I looked for a crystal among 9 films with (110) faces with an ionisation energy of 5.4 eV, give or take 0.1 eV. Each candidate was calculated in turn with PBEsol in VASP 6.6.1. The table below gives the band gap of each candidate, taken from earlier calculations.

| candidate | crystal structure | film | band gap (eV) |
|---|---|---|---|
| CdTe(110) | zinc blende | 11.4 Å | 1.311 |
| PbTe(110) | rock salt | 11.4 Å | 0.248 |
| SiGe(110) | zinc blende | 21.5 Å, H-capped | 0.672 |
| BiVO4(110) | I4_1/amd | 5.2 Å | 3.222 |
| Ga5B2N7(110) | – | 11 Å, B at the surface | 1.305 |
| AlN(110) | rock salt | 8.6 Å | 1.048 |
| AgGaS2(110) | I-42d | 10.0 Å | 1.686 |
| LiI(110) | rock salt | 10.5 Å | 3.579 |
| HgCdTe2(110) | Pmc2_1 | 11.9 Å | 0.762 |

In earlier results for films with (110) faces, the ionisation energy is mostly higher when the band gap is larger. This trend guides the choice.

1. For PbTe(110), the first one I calculated, the ionisation energy is 4.6 eV.
2. Since the result is below the target, I picked AlN(110), with a larger band gap of 1.048 eV. Its result is 4.6 eV.
3. Below the target, so I went to a larger band gap. AgGaS2(110) (1.686 eV) gives 6.0 eV.
4. The linear estimate from the last two points gives a band gap of about 1.413 eV. Of the remaining crystals, CdTe(110) comes closest at 1.311 eV, with 5.2 eV.

After four runs, the search ends without a match. Going by the results so far and the rule I used to pick candidates, the crystal I am after should have a band gap between 1.311 eV and 1.686 eV, but none of the untried candidates falls in that range. The closest I got was CdTe(110), at 5.2 eV.